Screening crystals of two elements for a set value of volume per atom

The goal is a crystal with a volume per atom of 28.73 Å³, within 0.80 Å³, from among 12 crystals of two elements. Each candidate is computed separately using PBE+D3(BJ) in CP2K. The table gives the known mean atomic mass for every candidate.

```
candidate    structure  mean atomic mass (u)
BaS          rock salt                 84.70
LiZn             Fd-3m                 36.16
Ba3Ge2        P4_32_12                111.45
SnC          rock salt                 65.36
Cu3Bi            Fm-3m                 99.90
AuPb4             Ccce                205.15
Ag2Bi3           P-3m1                168.54
Al2O3             R-3c                 20.39
BiSb         rock salt                165.37
GaSb            P4/mmm                 95.74
BiSb       zinc blende                165.37
CaTl         CsCl type                122.23
```

Earlier results for crystals of two elements show that those with a higher mean atomic mass mostly have a larger volume per atom. This guides the choice. Starting with Ag2Bi3, the result is 27.12 Å³. This is too low, so a crystal with a higher mean atomic mass is next: AuPb4, with 205.15 u. It gives 29.00 Å³. The target was 28.73 Å³. This crystal meets it within the tolerance, so the search stops here.